Which of 12 crystals that contain silicon has a band gap of 2.25 eV, within 0.20 eV? Each candidate is calculated in turn. The calculations use PBE+D3 in CP2K. All structures had first been relaxed with PBE.

The mean atomic mass of every candidate is already known. It is listed below.

| candidate | structure | mean atomic mass (u) |
|---|---|---|
| Ba3SrSi8 | R32 | 60 |
| ZnSiO3 | R32 | 28 |
| Si5GeN8 | Pm | 23 |
| Si3Ge3N8 | Imm2 | 30 |
| SiO2 | P3_221 | 20 |
| Si3GeO8 | P3 | 24 |
| Si5GeN8 | I-4 | 23 |
| Si2GeP4 | P2_1/m | 36 |
| Si7SnC8 | R3m | 26 |
| SiGeSn2O8 | I-4 | 39 |
| SiC | wurtzite | 20 |
| Si3N4 | P6_3/m | 20 |

The candidates are crystals that contain silicon. For such crystals that contain silicon, earlier results link a higher mean atomic mass with a smaller band gap in most cases. The choice relies on this link.

1. The first candidate is Si5GeN8 (I-4). Its band gap comes out at 3.57 eV.
2. The result is above the target. So a crystal with a higher mean atomic mass comes next: Si3Ge3N8, at 30 u. It yields 2.05 eV.

This crystal is the one sought. The search ends.